## Finding the pressure that gives KMgF3 (cubic perovskite) the band gap we want

The question here is at which pressure the band gap of KMgF3 (cubic perovskite) reaches 7.21 eV, within 0.02 eV. We'll answer it with PBEsol calculations in the unnamed code. Keep in mind that the choices are -2, -1, 0, 0.3, 0.7, 1.5, 3, 5, 7.5 and 10 GPa. We can't do a run at any other setting.

At 0 GPa, the result is 7.12 eV. The value is below the target, but one run doesn't tell us which way to move. At 0.7 GPa we get 7.18 eV.

The last step went the right way but not far enough, so we go further, to 3 GPa. That gives 7.40 eV. The target lies between the results at 0.7 GPa and 3 GPa, so we try 1.5 GPa, which sits between them. It gives 7.26 eV. Neither 0.7 GPa nor 1.5 GPa gets within the tolerance of the target, even though 7.21 eV falls between their results and there is no setting in between. Of the two, 0.7 GPa comes closest, at 7.18 eV. Drawing a line between them, we'd expect to reach the target near 1.00 GPa.